Target: formation energy of −3.0879 eV/atom, tolerance 0.1000 eV/atom, among 16 crystals that contain zirconium. Formation energy is computed per candidate, using PBE in GPAW 26.7.0. Earlier calculations supply volume per atom for all candidates, listed below.

| candidate | structure | volume per atom (Å³) |
|---|---|---|
| Zr4Hf3Sn | Pmm2 | 22.784 |
| CaZrSO2 | P4/mmm | 17.517 |
| ZrTiGe2O6 | Amm2 | 13.779 |
| ZrSiGe2 | P-4m2 | 25.548 |
| BaZrAl4Ge4 | P2/m | 22.154 |
| ZrHfSO3 | Amm2 | 14.883 |
| CaZrNi6Si4 | P6/mmm | 13.660 |
| Zr2Ge3Pb4C3 | P3m1 | 23.067 |
| ZrHfTaO6 | P3m1 | 10.860 |
| ZrHfN2 | P-6m2 | 11.917 |
| Zr2HfN3 | P2/m | 11.953 |
| Sc3ZrHf2FeTe2 | Amm2 | 21.191 |
| Zr2TiSi3O12 | P2 | 16.477 |
| Zr2SiC | Pmm2 | 16.735 |
| Ba2ZrO4 | I4/mmm | 17.257 |
| ZrSeO | half-Heusler | 17.900 |

Among crystals that contain zirconium, earlier results link a larger volume per atom to a higher formation energy in most cases. The search uses this to pick the next candidate.

Starting with Zr2Ge3Pb4C3, the formation energy comes out as 0.5679 eV/atom.

Result too high. Next candidate ZrHfTaO6, volume per atom 10.860 Å³, smaller than before. Result −2.9996 eV/atom.

Target met. This crystal ends the search after two runs.